For TiTaNb2C4 (P2/m), I searched for the strain along [010] under uniaxial stress that gives a minimum optical phonon frequency of 127.08 cm⁻¹, within 0.40 cm⁻¹. The runs used PBEsol in the unnamed code. The runs are limited to 0, +1.2, +2.4 and +3.6 %.

Starting at +3.6 %, I got 124.22 cm⁻¹. My first run sat at the very end of the available settings. Its value came out too low. So the search can only move in one direction. I ran +2.4 % next. The result is 127.31 cm⁻¹. This one is within the tolerance. The search is finished. By interpolation between the runs, 127.08 cm⁻¹ falls at about +2.49 %.